Searching crystals of four elements for a target maximum zone-centre phonon frequency without LO shift

Among 10 crystals of four elements, we searched for one with a maximum zone-centre phonon frequency without LO shift of 665.9 cm⁻¹, within 20.0 cm⁻¹, calculating the maximum zone-centre phonon frequency without LO shift with optB88-vdW in CP2K for one candidate at a time. For each candidate, the volume per atom had been obtained in earlier calculations. These values are shown below.

| candidate | volume per atom (Å³) |
|---|---|
| Al2InBP4 (P3m1) | 20.012 |
| Hf2TeSe2S (P3m1) | 25.928 |
| CuBiTeCl2 (Cmcm) | 26.690 |
| ZnCdTeSe (R3m) | 30.021 |
| PtSiSnC (R3m) | 15.908 |
| Cu2ZnSnS4 (I-42m) | 20.763 |
| WMoTe2Se2 (P-6m2) | 24.005 |
| AlTlSeS (R3m) | 22.954 |
| GaInAsN (P3m1) | 20.062 |
| GaInSbP (R3m) | 28.575 |

Among crystals of four elements, a larger volume per atom had mostly gone with a lower maximum zone-centre phonon frequency without LO shift in earlier results, and this was used to select the next candidate.

The search started with AlTlSeS and obtained 353.2 cm⁻¹.

As the result was too low, PtSiSnC followed, with a smaller volume per atom of 15.908 Å³. It gave 753.7 cm⁻¹.

This result was too high, so a crystal with a larger volume per atom was taken next: Al2InBP4, with 20.012 Å³, gave 664.2 cm⁻¹.

This crystal was accordingly the one sought, and no further candidates were examined after three runs.